### Dependence of the uniaxial stress of Cu3Ag3Sn2 (Pm) on the strain along [001] under uniaxial stress

Calculations with PBEsol, performed in VASP, are used to find the strain along [001] under uniaxial stress at which Cu3Ag3Sn2 (Pm) has a uniaxial stress of -0.530 GPa, allowing a deviation of 0.100 GPa. Calculations are available only at the settings -1.6, -0.8, +0.8 and +1.6 %.

The search begins at +1.6 %, where the result is 1.136 GPa. The value so far is too high. Since more stretching needs more tensile stress, the next run used -0.8 %, which gave -0.591 GPa. That result is within the tolerance, and the search is complete after two runs.